### Screening of crystals that contain tellurium by elastic constant C11

Sought: a crystal among 12 crystals that contain tellurium whose elastic constant C11 is 238 GPa, within 2 GPa. The elastic constant C11 is obtained with PBE in VASP, for one candidate at a time.

For each candidate, the volume per atom had already been calculated. These values are collected in the table below.

| candidate | structure | volume per atom (Å³) |
|---|---|---|
| Mg3Te2Se | P3m1 | 31.8 |
| Cd3Hg2Te5 | R3m | 36.5 |
| EuTe | rock salt | 34.7 |
| TaNbTe8 | P422 | 30.5 |
| Mg4Te3Se | P3m1 | 32.5 |
| TiOsTe | half-Heusler | 19.6 |
| SrTe2 | Pa-3 | 41.8 |
| Cd5TeSe4 | I-4m2 | 31.0 |
| MgHgTe2 | P6_3mc | 35.6 |
| Li3TlTe3 | Pm-3m | 31.2 |
| Ga2CdTe4 | I-4 | 33.7 |
| Zn3CdTe4 | P3m1 | 31.1 |

Earlier results for crystals that contain tellurium show that those with a larger volume per atom mostly have a lower elastic constant C11. This was used to guide the choice of candidates.

The first candidate is Li3TlTe3, and its elastic constant C11 comes out as 52 GPa.

Since the value is too low, a candidate with a smaller volume per atom is chosen. TiOsTe (19.6 Å³) gives 239 GPa.

The target of 238 GPa is matched within the tolerance by this crystal, and the search was closed after two runs.